The question was at which biaxial strain in the (001) plane the lattice thermal conductivity at 300 K of SrSe (rock salt) came to 15.2 W/(m K), within 0.2 W/(m K). This was answered by PET-OMat-S calculations in UPET. Runs were possible only at -3.6, -2.4, -1.2 and 0 %.

Run 1 was made at 0 % and gave 12.2 W/(m K). The result of the first run, made at an end of the range of settings, was too low. That left only the settings on one side. -1.2 % was tried next and gave 13.6 W/(m K). The last two results, joined by a straight line, put the target near -2.6 %. The next run was at -2.4 %, the closest available, and gave 15.2 W/(m K). The search ended here, since the result was inside the tolerance. Total: three runs.